This protocol describes a search for the uniaxial strain along z at which the volume per atom of ZnS (zinc blende) equals 19.32 Å³ within 0.04 Å³. All runs use PBEsol in the unnamed code. Each run must use one of the settings -3, -2.5, -2, -1.5, -1, -0.5, 0, +0.5, +1.5, +2, +2.5 and +3 %. Other settings are not available.

The starting point is 0 %, with a result of 19.21 Å³. Known from physics: stretching a crystal usually gives it more volume. With the current value too low, the search moves to +2 % and obtains 19.60 Å³. A straight line through the last two runs reaches the target at about +0.56 %. The nearest available setting is +0.5 %, which gives 19.31 Å³. With this, the target of 19.32 Å³ is met within the tolerance, and the search stops.

The table that follows records each run in turn, in the order of execution.

| strain (%) | volume per atom (Å³) |
|---|---|
| 0 | 19.21 |
| 2 | 19.60 |
| 0.5 | 19.31 |